Selection of a crystal with a target effective hole mass from crystals of space group P3m1

An effective hole mass of 0.124 mₑ, within 0.020 mₑ, is the target of this search among 8 crystals of space group P3m1. For each candidate, the effective hole mass is obtained from a separate PBEsol+D3 calculation in SIESTA 5.4.2. The geometries are those obtained from an earlier relaxation with PBEsol.

Below, each candidate is listed with its band gap from earlier calculations.

| candidate | band gap (eV) |
|---|---|
| MgCdHgTe3 | 0.56 |
| Zn6Cd2SeS7 | 1.42 |
| MgZn2Cd3Te6 | 1.00 |
| GaAlN2 | 2.94 |
| MgCdHgSe3 | 0.38 |
| Ge5PbC6 | 0.95 |
| Sn5PbC6 | 0.58 |
| AlGa2As2P | 1.16 |

For crystals of space group P3m1, it is known from earlier results that a larger band gap is mostly accompanied by a larger effective hole mass. This trend is used to select the next candidate.

1. The first candidate is Zn6Cd2SeS7, for which an effective hole mass of 0.544 mₑ is obtained.
2. A smaller band gap is sought in the next candidate because the last result lies above the target. This leads to MgCdHgTe3, with 0.56 eV, which gives 0.133 mₑ.

This crystal is therefore accepted as the one looked for, and the search is concluded.